AlPt (P2_13): setting the density by pressure

For AlPt (P2_13), runs with PET-OMat-S in UPET search for the pressure that brings the density to 12.62 g/cm³, within 0.02 g/cm³. Runs are possible only at 0, 1.5, 3 and 6 GPa.

With 0 GPa as the starting point, the value is 12.44 g/cm³.
It is known that pressure raises the density. With the current value too low, that points to 3 GPa, and the run there gives 12.63 g/cm³.
The target of 12.62 g/cm³ is met within the tolerance, and the search is complete after two runs.